Which pressure gives HfTi3Si4 (Pmmm) a mean nearest-neighbour distance of 2.6406 Å, within 0.0020 Å? We answer this with r2SCAN calculations in VASP 6.6.1. Here the calculation accepts only a few settings, namely 0, 2.5, 5 and 7.5 GPa.

The first run, at 7.5 GPa, gives 2.6357 Å. The value so far is too low. Since pressure usually brings the atoms closer together, we move to 5 GPa, which gives 2.6441 Å. We find no setting within the tolerance. The results for 5 GPa and 7.5 GPa enclose the target, 2.6406 Å, and 5 GPa lies closest at 2.6441 Å. Drawing a straight line between the two, we estimate the target at about 6.0 GPa.